## Minimum direct gap of PbSeO3 (P2_1/m) as a function of biaxial strain in the (001) plane

The aim here is to find the biaxial strain in the (001) plane at which PbSeO3 (P2_1/m) has a minimum direct gap of 2.706 eV, give or take 0.005 eV. Each run uses rVV10 in the unnamed plane-wave code. Runs can be done only at -1.6, -0.8, 0, +0.8 and +1.6 %, and at no other settings.

Run one is at 0 % and comes out at 2.732 eV. The value is too high so far. One run is not enough to tell which direction helps, so we try +0.8 % next, which gives 2.704 eV. Close enough to 2.706 eV, so no further runs are needed.